It was to be found which of 13 films with (11-20) faces reaches a surface energy of 0.39 J/m², within 0.07 J/m². For this, the candidates were calculated one at a time with SevenNet-0, using SevenNet. Earlier calculations have already provided the mean nearest-neighbour distance of every candidate. These values are listed here:

```
candidate         crystal structure   film  mean nearest-neighbour distance (Å)
TaNbC2(11-20)                 P-6m2  7.4 Å                                2.079
Al2InBSb4(11-20)                R3m  8.4 Å                                2.528
MgZnSe2(11-20)                  R3m  8.3 Å                                2.467
ScN(11-20)                 P6_3/mmc  9.2 Å                                2.068
GeTe(11-20)                     R3m  8.5 Å                                2.769
MnNiGe(11-20)              P6_3/mmc  8.2 Å                                2.445
MgZnCdO3(11-20)                P3m1  4.7 Å                                1.949
Cu2TeSe(11-20)                P-6m2  6.1 Å                                2.427
MgScGaO4(11-20)                 R3m  8.3 Å                                1.952
Al3Cu(11-20)                   R-3m  4.3 Å                                2.564
Mg3ZnO4(11-20)                 R-3m  4.5 Å                                2.043
YTlS2(11-20)                   R-3m  7.9 Å                                2.750
SrAuBi(11-20)              P6_3/mmc  4.9 Å                                2.889
```

The candidates were chosen with the help of earlier results for films with (11-20) faces, in which a larger mean nearest-neighbour distance mostly goes together with a lower surface energy.

First, Mg3ZnO4(11-20) was calculated, with a result of 2.13 J/m².

The result exceeded the target, and SrAuBi(11-20), whose mean nearest-neighbour distance was 2.889 Å, was chosen for its larger mean nearest-neighbour distance. It gave 0.37 J/m².

The target of 0.39 J/m² is met within the tolerance, so this crystal is the one that was sought.